Which of the crystals that contain phosphorus has the minimum direct gap we need

I looked for one of 10 crystals that contain phosphorus with a minimum direct gap of 1.1 eV within 0.1 eV, calculating the candidates one by one with LDA in PySCF 2.15.1. For the geometries, I used structures that had been relaxed with PBE beforehand. We already have the mean atomic mass for all of them, as listed here.

```
candidate      structure  mean atomic mass (u)
AlBPN               P3m1                  20.7
Al5AsP4              R3m                  33.4
GaBPN               P3m1                  31.4
InP          zinc blende                  72.9
AlIn2P3             P3m1                  58.3
Al2InP3             P3m1                  43.6
Al3GaSbAs2P         Amm2                  56.7
AlGa2AsP2           P3m1                  50.5
AlP          zinc blende                  29.0
BP           zinc blende                  20.9
```

Within crystals that contain phosphorus, earlier results point to a smaller minimum direct gap for those with a higher mean atomic mass in most cases, so I used that as a guide.

1. First up was Al3GaSbAs2P, at 0.6 eV.
2. That is too low, so the next candidate had a lower mean atomic mass: AlGa2AsP2, at 50.5 u. It gave 1.1 eV.

This crystal fits the target, so no further candidates needed checking.